Target for this series: a volume per atom of 18.7 Å³ for MoSe2 (P6_3/mmc), within 0.1 Å³, by adjusting the pressure. Calculations are done with LDA in Quantum ESPRESSO. The accessible settings are limited to 0, 1, 2 and 4 GPa, and the answer is therefore confined to these values.

The first run, at 0 GPa, gave 19.3 Å³.
It is known that pressure lowers the volume per atom. As the present value is too high, the search moved to 2 GPa, which gave 18.7 Å³.
This result falls within the accepted tolerance around the target of 18.7 Å³. No further setting was tested.